### Finding the crystal among crystals that contain hafnium with the wanted formation energy

This search goes through 9 crystals that contain hafnium looking for a formation energy of -2.6980 eV/atom, within 0.0900 eV/atom. We run PBEsol in VASP on one candidate at a time.

For each candidate, the mean nearest-neighbour distance is known from calculations done before. The values are:

| candidate | structure | mean nearest-neighbour distance (Å) |
|---|---|---|
| Hf4VC5 | R-3m | 2.25 |
| HfNb2N3 | Immm | 2.18 |
| Hf4Sn3 | P6/mmm | 2.84 |
| Sr2HfPbO6 | I4/m | 2.17 |
| Sc3HfN4 | Pm-3m | 2.23 |
| Hf2SiGeO8 | I-4 | 1.79 |
| HfZnO3 | R-3c | 1.95 |
| HfSe2 | P2_1/c | 2.64 |
| Sr2HfTiO6 | C2/m | 2.08 |

Among crystals that contain hafnium, a larger mean nearest-neighbour distance has mostly gone with a higher formation energy in earlier results, so that is our guide here.

The search opens with Hf2SiGeO8. Its formation energy is -3.0028 eV/atom. The value is too low, so we went for HfZnO3, which has a larger mean nearest-neighbour distance of 1.95 Å. It gives -2.7197 eV/atom. This is the one we were looking for, found after two runs.